For BaS (rock salt), which share of S replaced by Te brings the Debye temperature to 222.5 K, give or take 4.0 K? We find out by running PET-OMAD-S in UPET. Keep in mind that the runs are limited to 0, 25, 50 and 100 %.

Our first calculation is at 0 %, and it gives 243.1 K. We started at the edge of the range and landed too high. From here the search can only go one way, so we try 25 %. This gives 220.7 K. That is within the tolerance, so the search ends here after two runs.